Screening crystals of space group Amm2 by effective electron mass

Using PBEsol in Quantum ESPRESSO, we calculate the effective electron mass of candidates from a set of 14 crystals of space group Amm2, one at a time, until one lies within 0.040 mₑ of 0.189 mₑ. We start from the band gap of each candidate, which earlier calculations provide. The table shows the values.

| candidate | band gap (eV) |
|---|---|
| KYTi2O6 | 2.16 |
| Al3BAs4 | 0.40 |
| ZnSiO3 | 2.91 |
| Ag2Bi2TeSCl4 | 1.35 |
| Li8SiGeO8 | 4.58 |
| Ga4As3P | 0.69 |
| ZrHfGe2O8 | 1.06 |
| KHf2AlO6 | 3.09 |
| MgZnCd2Se4 | 0.95 |
| TaNbAg2O6 | 1.37 |
| Mg4H7F | 3.74 |
| Zr3SiO8 | 3.44 |
| NaLiMg2F6 | 6.91 |
| Mg2SeSO8 | 3.60 |

Within crystals of space group Amm2, earlier results link the two properties. Crystals with a larger band gap mostly have a larger effective electron mass, and we pick the next candidate with this in mind. Our first candidate, Mg2SeSO8, gives an effective electron mass of 0.676 mₑ. Too high. We pick ZrHfGe2O8, whose band gap is smaller at 1.06 eV, and obtain 0.255 mₑ. A straight line through the last two results puts the target at a band gap of about 0.66 eV. Among the remaining candidates, Ga4As3P comes nearest (0.69 eV), and it gives 0.047 mₑ. The value is below the target, so we go to a larger band gap. MgZnCd2Se4, with 0.95 eV, gives 0.092 mₑ. After four runs, the search ends without a match. Going by the results so far and the rule we used to choose candidates, the crystal we want should have a band gap between 0.95 eV and 1.06 eV, but none of the untried candidates falls in that range. The closest result was the one for ZrHfGe2O8, at 0.255 mₑ.